It was to be found at which strain along [0001] under uniaxial stress the transverse strain of ZrHfTiN3 (P3m1) comes to -0.30 %, within 0.03 %. For this, calculations were run with PBE in VASP. Only -1, -0.5, +0.5 and +1 % are available as settings for these runs.

The search was started at -1 %, where 0.30 % was obtained. Because the result so far was too high and a crystal that is stretched in one direction usually shrinks across it, -0.5 % was chosen next. It gave 0.15 %. A straight line through the last two results gives about +1.00 % for the target. The nearest available setting is +1 %, which gave -0.30 %. This lies within the tolerance, and the search was stopped after three runs.

For reference, the runs are collected in the table below, in order of execution.

```
strain (%)  transverse strain (%)
-1                           0.30
-0.5                         0.15
1                           -0.30
```